Target: effective hole mass = 1.25 mₑ ± 0.03 mₑ. Candidates: 11 crystals that contain silicon. Method: r2SCAN+D3(BJ) in VASP, one candidate per run.

The band gap of each candidate is known from earlier calculations and is listed below.

| candidate | structure | band gap (eV) |
|---|---|---|
| Si4SnC5 | P3m1 | 0.9 |
| Mg2SiPbP4 | I-4 | 1.1 |
| SiP2 | Pbam | 1.3 |
| SiS2 | P4_2/nmc | 1.9 |
| ZnSiN2 | P3m1 | 1.2 |
| K2Hg3Si2S8 | C2 | 1.8 |
| Si3N4 | Fd-3m | 4.1 |
| Si2SnC3 | P3m1 | 1.0 |
| SiO2 | P4_2/mnm | 6.6 |
| NaLiSi4N6 | Cm | 5.4 |
| Si2Sb2Te3S3 | P1 | 0.9 |

Rule from earlier results, limited to crystals that contain silicon: a larger band gap mostly goes with a larger effective hole mass. This rule guides the choice.

The first run, on SiS2, yields 0.97 mₑ.

Since the value lies below the target, Si3N4 is chosen for its larger band gap of 4.1 eV. It yields 0.75 mₑ.

For Si3N4 the value departs from the target against the expected trend. Factors other than the band gap evidently contribute, and the search proceeds. Since the value lies below the target, SiO2 is chosen for its larger band gap of 6.6 eV. It yields 1.23 mₑ.

The tolerance is met, and this crystal is the one looked for. The search took three runs.